Our goal was a band gap of 7.28 eV, within 0.01 eV, for SiO2 (P6_322). The question was which biaxial strain in the (0001) plane gave this, and we found out by calculation with HSE06@PBE in GPAW. All structures had been relaxed with PBE before we ran the calculations described here. We restricted ourselves to -1.2, 0, +1.2 and +2.4 %, because no calculations could be carried out at any other setting.

We began with a run at +2.4 %, which gave 7.16 eV. We had started at one end of the range, and the result there was already too low. Because no setting lay further out on that side, the search could only continue in the other direction. The next run used 0 % and returned 7.24 eV. A linear estimate from the last two runs put the target near -1.2 %. We used -1.2 %, the closest setting we could take, and obtained 7.28 eV. The value lay within the tolerance, and the search was complete after three runs.

The runs described so far are gathered in the following table, in the order in which they were done.

```
strain (%)  band gap (eV)
2.4                  7.16
0                    7.24
-1.2                 7.28
```